The task is to find the pressure at which PbTe (CsCl type) has a volume per atom of 30.929 Å³, within 0.200 Å³. The calculations use BEEF-vdW in VASP. Runs are possible only at 0, 1.5, 3 and 4.5 GPa.

The first run, at 0 GPa, gives 33.047 Å³.

So far the value is too high. It is known that pressure lowers the volume per atom. This points to 3 GPa as the next setting. The result is 30.805 Å³.

This is within the tolerance. The search ends.